Which of 16 point defects in crystals that contain sulfur has a change in volume per atom of 2.027 %, within 0.200 %? We calculate the change in volume per atom for one candidate at a time with SevenNet-l3i5+D3(BJ) in SevenNet. Earlier calculations give the distance to the site's neighbours of each candidate:

| candidate | crystal structure | defect | mean distance to neighbours (Å) |
|---|---|---|---|
| ZrHfSe2S2 | P-3m1 | V-doped, cell of 24 atoms | 2.4631 |
| W4SeS7 | P3m1 | 14.3% Cl | 2.4703 |
| Cd3SeS2 | P3m1 | Al-doped, cell of 36 atoms | 2.4123 |
| GaAgSeS | P-4 | Hg-doped, cell of 32 atoms | 2.5295 |
| In2SeS | P-6m2 | 25% Si, +0.8% biaxial strain in the (0001) plane | 2.5264 |
| GaCo3SnS2 | R-3m | Zn-doped, cell of 28 atoms | 2.6660 |
| WMoSe2S2 | P3m1 | Sb-doped, cell of 24 atoms | 2.7315 |
| In4TeSe2S | P3m1 | Bi-doped, cell of 32 atoms | 2.9038 |
| Sn3Se4S2 | P-3m1 | 25% P | 2.5010 |
| Al2Ga2Se3S | P3m1 | Bi-doped, cell of 48 atoms | 2.7050 |
| HfTiS4 | P3m1 | V-doped, cell of 24 atoms | 2.4154 |
| WSeS | P3m1 | 25% As | 2.5414 |
| Mo4Te4Se3S | P3m1 | Bi-doped, cell of 36 atoms | 2.8870 |
| CuInS2 | P-4m2 | Br-doped, cell of 32 atoms | 2.7848 |
| Ga3InSe2S2 | P3m1 | Pb-doped, cell of 32 atoms | 2.7442 |
| GeS2 | P4_2/nmc | V-doped, cell of 24 atoms | 2.2128 |

Earlier results on point defects in crystals that contain sulfur show distance to the site's neighbours and change in volume per atom rising together in most cases. So a larger distance to the site's neighbours points to a larger change in volume per atom.

1. The first calculation, for Bi-doped Mo4Te4Se3S, gives a change in volume per atom of 0.700 %.
2. Since the value is too low, the next candidate has a larger distance to the site's neighbours. That is Bi-doped In4TeSe2S, with 2.9038 Å. Its result is 1.968 %.

That matches the target of 2.027 %. The search ends here.